### Screening crystals that contain niobium for a given formation energy

Among 13 crystals that contain niobium, one with a formation energy of -1.2019 eV/atom within 0.1000 eV/atom is sought. Each candidate is calculated separately using r2SCAN in VASP. The table below lists the mean nearest-neighbour distance of each candidate, taken from earlier calculations.

| candidate | mean nearest-neighbour distance (Å) |
|---|---|
| TiNb3N4 (Pm-3m) | 2.203 |
| Nb2Ru3MoSi3 (Amm2) | 2.498 |
| Nb2MnCo3 (P6_3/mmc) | 2.493 |
| NbAlRu (Amm2) | 2.612 |
| Ba2NbSnO6 (P4/mmm) | 2.218 |
| Hf2NbMoO8 (C222) | 2.013 |
| KNaNbBiO6 (F-43m) | 2.163 |
| NbW2CN2 (Cm) | 2.047 |
| TaNbMo2As8 (Cm) | 2.578 |
| Nb2NiPt (P2/m) | 2.666 |
| TiNbC (R3m) | 2.134 |
| Nb2CS (P6_3/mmc) | 2.311 |
| TaNb5Bi6 (Cm) | 2.874 |

Among crystals that contain niobium, a larger mean nearest-neighbour distance has mostly gone together with a higher formation energy in earlier results, and the choice was made accordingly.

The search begins with TaNb5Bi6, which gives 0.3021 eV/atom.

The value exceeds the target. Next is Nb2MnCo3, whose mean nearest-neighbour distance is smaller, at 2.493 Å. The result is -0.0753 eV/atom.

Too high a value calls for a smaller mean nearest-neighbour distance. The next candidate, TiNb3N4 with 2.203 Å, gives -1.2360 eV/atom.

With this result the search is complete: this crystal is the one required.